For WSe2 (P6_3/mmc), the aim is an energy above the undeformed crystal of 2.7 meV/atom within 0.2 meV/atom. The uniaxial strain along z is varied, and each setting is calculated with PBE+D3(BJ) in the unnamed plane-wave code. Only the settings -3, -2.4, -1.8, -1.2 and -0.6 % were available for the runs.

A first calculation at -1.2 % gives a value of 0.6 meV/atom. Because the energy rises as the crystal is deformed further, a result that is too low tells us which side of the range to try next. We therefore choose -2.4 % and obtain 2.8 meV/atom. Since this matches the target of 2.7 meV/atom within the tolerance, no further runs are needed.